## Screening substitution energies of point defects in crystals that contain sodium

This entry looks for a substitution energy of 1.186 eV, to within 0.200 eV, among 9 point defects in crystals that contain sodium, calculating one candidate at a time with PET-OMAD-S in UPET.

Distances to the site's neighbours for each candidate, from earlier calculations:

\begin{tabular}{lrrr}
\hline
candidate & crystal structure & defect & mean distance to neighbours (Å) \\
\hline
NaPd3O4 & Pm-3n & Hf-doped, cell of 32 atoms & 2.2357 \\
NaLiTaNbO6 & R3 & Pb-doped, cell of 40 atoms & 2.5269 \\
NaCuO2 & C2/m & Mg-doped, cell of 48 atoms & 2.1659 \\
NaLiTa2O6 & R3 & Mg-doped, cell of 40 atoms & 2.1569 \\
NaAlSi & P4/nmm & Ge-doped, cell of 24 atoms & 2.5702 \\
NaHO & Pbcm & Li-doped, cell of 24 atoms & 2.4259 \\
Na2CaOF2 & P4/mmm & Cd-doped, cell of 24 atoms & 2.2591 \\
NaLuS2 & R-3m & Cd-doped, cell of 28 atoms & 2.7514 \\
Na2LiSbO4 & P-6m2 & Zn-doped, −1\% biaxial strain in the (0001) plane, cell of 32 atoms & 1.9622 \\
\hline
\end{tabular}

Earlier results for point defects in crystals that contain sodium show that those with a larger distance to the site's neighbours mostly have a higher substitution energy. This guides the choice among the candidates. First candidate: Mg-doped NaCuO2, with a substitution energy of -2.206 eV. Too low. Next is Cd-doped NaLuS2, which has a larger distance to the site's neighbours (2.7514 Å), giving 1.978 eV. A linear estimate from the last two results places the target near a distance to the site's neighbours of 2.6406 Å. The closest remaining candidate is Ge-doped NaAlSi (2.5702 Å), which gives 0.609 eV. All three runs are done, and the search stops without a crystal that meets the target of 1.186 eV. By the rule we followed and the values in hand, the distance to the site's neighbours should lie between 2.5702 Å and 2.7514 Å. Among the candidates not yet tried, none lies there. Best so far: Ge-doped NaAlSi, with 0.609 eV.